The question is at which biaxial strain in the (001) plane the in-plane stress of Si2GeSn (P-4m2) reaches 2.567 GPa, within 0.300 GPa. Calculations with LDA in Quantum ESPRESSO 7.5 are used to answer it. No settings other than -2.4, -1.2, +1.2 and +2.4 % can be run.

At -2.4 %, the first calculation gives -3.378 GPa. So far the value is too low. The relevant fact is that more stretching needs more tensile stress. Accordingly, -1.2 % is tried next. Its result is -1.601 GPa. A linear estimate from the last two results points to about +1.6 %. The closest setting that can be used is +1.2 %. It yields 1.403 GPa. Drawing a straight line through the two latest points places the target near +2.1 %. The run is made at +2.4 %, the nearest available setting, and gives 2.702 GPa. The target of 2.567 GPa is thus met within the tolerance. The search ends after four runs.

For reference, the runs are listed below. The order follows the sequence of the calculations.

```
strain (%)  in-plane stress (GPa)
-2.4                       -3.378
-1.2                       -1.601
1.2                         1.403
2.4                         2.702
```